## Tuning the lattice parameter a of BaSn2AsP (P4mm) by pressure

The question here concerns BaSn2AsP (P4mm): for what pressure is its lattice parameter a equal to 5.0537 Å, within 0.0100 Å? I address it with r2SCAN, as implemented in GPAW. The available data are limited to the settings 0, 1.5, 3 and 6 GPa.

I started the search at 0 GPa, where the value comes out as 5.1564 Å. The search has so far produced a value that is too high. As pressure usually shortens the lattice parameters, the setting to try next is 3 GPa. Its result is 5.0495 Å. This meets the target of 5.0537 Å within the tolerance, which concludes the search. Interpolation between the calculated points places exactly 5.0537 Å at approximately 2.88 GPa.